Searching over the biaxial strain in the (001) plane for a wanted in-plane stress in ZrO2 (P2_1/c)

We look for the biaxial strain in the (001) plane that brings the in-plane stress of ZrO2 (P2_1/c) to -9.3 GPa (tolerance 1.0 GPa), calculating with rigid-ion Morse in LAMMPS. Keep in mind that runs are restricted to -2, -1, +1 and +2 %.

At +2 %, the result is 10.3 GPa. The value so far is too high. Since more stretching needs more tensile stress, the next setting to try is -1 %. It gives -5.4 GPa. The last two runs, joined by a straight line, point to about -1.7 %. So the next run is at -2 %, the nearest setting available, and it gives -9.6 GPa. That meets the target. At -2 %, the value is -9.6 GPa, and the search took three runs.